The search covers 9 crystals of space group Fmm2. Sought: a maximum zone-centre phonon frequency without LO shift of 206.96 cm⁻¹ within 5.00 cm⁻¹, calculated with PBE in GPAW, one candidate per run. Candidates and their mean nearest-neighbour distance from prior calculations:

```
candidate     mean nearest-neighbour distance (Å)
Cs2Au2Br3Cl3                                 2.72
Zn2Pb2TeSe3                                  2.64
Rb2SnI3Br3                                   3.04
Na2SnI3Br3                                   2.80
Cs2Cu2IBr5                                   2.72
Ga2In2Te3Se                                  2.77
Li3PSe2S2                                    2.27
K2SnI3Br3                                    3.01
Mg2Zn2TeSe3                                  2.55
```

Guide for the search: in crystals of space group Fmm2, earlier results pair a larger mean nearest-neighbour distance mostly with a lower maximum zone-centre phonon frequency without LO shift.

Starting with Mg2Zn2TeSe3, the maximum zone-centre phonon frequency without LO shift comes out as 285.72 cm⁻¹.

The result is too high. The next candidate is Cs2Au2Br3Cl3, with a larger mean nearest-neighbour distance of 2.72 Å. It gives 327.31 cm⁻¹.

The result for Cs2Au2Br3Cl3 moved away from the target, against the rule of thumb. The mean nearest-neighbour distance is not all that counts. A larger mean nearest-neighbour distance should lower the result. Candidate K2SnI3Br3 (3.01 Å) gives 197.16 cm⁻¹.

A smaller mean nearest-neighbour distance should raise the result. Candidate Na2SnI3Br3 (2.80 Å) gives 204.52 cm⁻¹.

That matches the target within tolerance. The search ends with this crystal.